## Identification of a crystal with a prescribed formation energy among crystals that contain aluminium

Among 11 crystals that contain aluminium, a crystal with a formation energy of −1.2159 eV/atom within 0.0500 eV/atom is sought. The candidates are calculated one after another with PBEsol in Quantum ESPRESSO 7.5.

As a starting point, the mean nearest-neighbour distance of each candidate, as determined in earlier calculations, is shown below.

```
candidate     structure  mean nearest-neighbour distance (Å)
AlRu3              Immm                                 2.50
AlGa3Sb3P            Pm                                 2.51
BeAlNi2         Heusler                                 2.38
AlCuSe2             R3m                                 2.36
AlSbP2F2           P2/m                                 2.05
Ba3AlO5          I4/mcm                                 2.18
Al2In2SbAsP2       Pmm2                                 2.48
Al5Ni              R-3c                                 2.70
AlIn3Sb4           Pmmm                                 3.04
AlGaBi2           I-42d                                 2.74
Al2CuAgCl8          P-4                                 2.20
```

Among crystals that contain aluminium, a larger mean nearest-neighbour distance has been found in earlier results to go mostly with a higher formation energy, and the selection was guided accordingly. The search is begun with Al5Ni, giving −0.0802 eV/atom. This result is too high, so a crystal with a smaller mean nearest-neighbour distance is taken next: BeAlNi2, with a mean nearest-neighbour distance of 2.38 Å. It gives −0.5095 eV/atom. To lower the result, a crystal with a smaller mean nearest-neighbour distance is selected: Al2CuAgCl8 (2.20 Å). Its calculation yields −1.2084 eV/atom. This crystal meets the target within the tolerance and is thus the one being looked for.